### Biaxial strain in the (001) plane as a route to a target density in SrSnO3 (Imma)

Calculations with PBEsol in VASP are used to find at which biaxial strain in the (001) plane the density of SrSnO3 (Imma) comes to 6.77 g/cm³, within 0.02 g/cm³. Runs could be performed at -4.5, -3, -1.5 and 0 % and at no other settings.

Starting at −1.5 %, the value obtained is 6.48 g/cm³.

The value so far was too low. Since stretching a crystal usually lowers its density, the next run moved to −4.5 %, which gave 6.76 g/cm³.

So −4.5 % is the answer, with a value of 6.76 g/cm³, found after two runs.